Calculations with PBEsol in VASP are used to find the pressure at which the density of Al2GaAs2P (P3m1) equals 4.05 g/cm³ within 0.01 g/cm³. Only the settings 0, 1.5, 3, 4.5 and 6 GPa are available for calculation, and no values in between can be run.

Starting at 0 GPa, the result is 3.83 g/cm³. It is known that pressure raises the density. Because the current value is too low, the next run used 3 GPa and obtained 3.98 g/cm³.

By a straight line through the last two runs, the target lies at about 4.4 GPa. Taking the nearest setting, 4.5 GPa, the result is 4.04 g/cm³. That result is within the tolerance, and the search stops after three runs.